**Which of the crystals that contain indium has the wanted band gap**

There are 11 crystals that contain indium to choose from, and the goal is a band gap of 0.388 eV within 0.070 eV. Candidates are calculated in turn with PBE in VASP 6.6.1. The crystal structures were relaxed with PBEsol beforehand, and these calculations use those geometries. Here is the mean atomic mass for all candidates, which was known beforehand.

```
candidate	structure	mean atomic mass (u)
In2HgSe4	Aem2	106.59
AlGaIn3As5	Cm	81.58
AlInS3	R-3	47.60
MgZnIn4O8	F-43m	48.35
Ti4In2CO	P-3m1	56.14
ScInSiGeO7	P1	33.86
Al2InP3	P3m1	43.62
InFeCuMo	P4mm	82.54
In2AsN	P4/mmm	79.64
Sr3Zr3In2N2	P-4m2	79.42
In3Au	P6_3/mmc	135.36
```

Earlier results for crystals that contain indium show that those with a higher mean atomic mass mostly have a smaller band gap. That guides the choice of the next candidate.

Starting with In3Au, the calculated band gap is 0.000 eV. The last result lies below the target. Going to a lower mean atomic mass, the choice is In2HgSe4 with 106.59 u, giving 0.345 eV. With this result inside the tolerance, the search is complete after two runs.